The question here is at which thickness of a film with (10-10) faces the net spin moment per atom of CrSb (NiAs type) reaches 1.52 μB, within 0.01 μB. We answer it with PBE calculations in Quantum ESPRESSO. The available settings for this search are 3.5, 7, 10.4 and 13.9 Å, so the answer has to be taken from these alone.

The initial setting is 10.4 Å, and it gives 1.48 μB. Because the value lies below the target and the direction is not yet known, we add a run at 13.9 Å. It yields 1.45 μB. The direction was wrong. Turning to the other side, a run at 7 Å gives 1.51 μB. This lies within the tolerance, which completes the search.